Calculations with HSE06 in VASP are used to identify which of 11 crystals that contain silicon has a band gap of 7.75 eV, within 0.20 eV. The candidates are treated one at a time. All values refer to crystal structures that had been relaxed with PBE in an earlier step. The known mean atomic masses of the candidates are listed in the table below.

<table>
<tr><th>candidate</th><th>structure</th><th>mean atomic mass (u)</th></tr>
<tr><td>GeSiC2</td><td>R3m</td><td>31.2</td></tr>
<tr><td>Si2Ge</td><td>C2/c</td><td>42.9</td></tr>
<tr><td>Si3CO8</td><td>C2</td><td>18.7</td></tr>
<tr><td>ZrTiSi2O8</td><td>Pmm2</td><td>26.9</td></tr>
<tr><td>Si3Ge4Pb</td><td>P-43m</td><td>72.7</td></tr>
<tr><td>Si2Sn</td><td>P3m1</td><td>58.3</td></tr>
<tr><td>Si3Ge7</td><td>R3m</td><td>59.3</td></tr>
<tr><td>Hf3Si3N8</td><td>R-3m</td><td>52.3</td></tr>
<tr><td>Ti3Pt3Si2Ge</td><td>P-6</td><td>95.3</td></tr>
<tr><td>SiGe2C3</td><td>Cm</td><td>34.9</td></tr>
<tr><td>ZnSiN2</td><td>P-6m2</td><td>30.4</td></tr>
</table>

Within crystals that contain silicon, earlier results show a smaller band gap mostly accompanying a higher mean atomic mass, which guides the selection.

A first calculation for Si3Ge4Pb yields 0.36 eV. The result lies below the target. Moving to a lower mean atomic mass, the next candidate is Si3CO8, at 18.7 u, and it gives 7.70 eV. This crystal is the one looked for, and no further candidates need to be examined.